Among 11 crystals of space group Pm, a crystal with a minimum direct gap of 1.9 eV, within 0.1 eV, is sought. Calculations with PBE+D3(BJ) in VASP are carried out for one candidate after another.

Listed below, for each candidate, is the volume per atom as obtained in earlier calculations.

```
candidate,volume per atom (Å³)
Al3InAs4,24.07
In4Se3S,28.56
Mo4Te3S5,19.84
Bi5Sb3Se12,27.05
W3MoSe3S5,18.29
VInP2Br2,21.08
Mo4SeS7,17.58
MgSn5O6,17.45
Mo4Te5S3,21.64
BiSb3Te2Se4,28.48
ZrTiS6,19.05
```

The choice was guided by earlier results for crystals of space group Pm, in which the minimum direct gap is mostly smaller where the volume per atom is larger. ZrTiS6 is calculated first. A minimum direct gap of 0.6 eV is obtained. A crystal with a smaller volume per atom is required, as the last value is too low. Mo4SeS7, whose volume per atom is 17.58 Å³, yields 1.3 eV. Since the value is too low, a candidate with a smaller volume per atom is chosen. MgSn5O6 (17.45 Å³) gives 1.9 eV. The target 1.9 eV is thereby met, so this crystal was taken as the one looked for.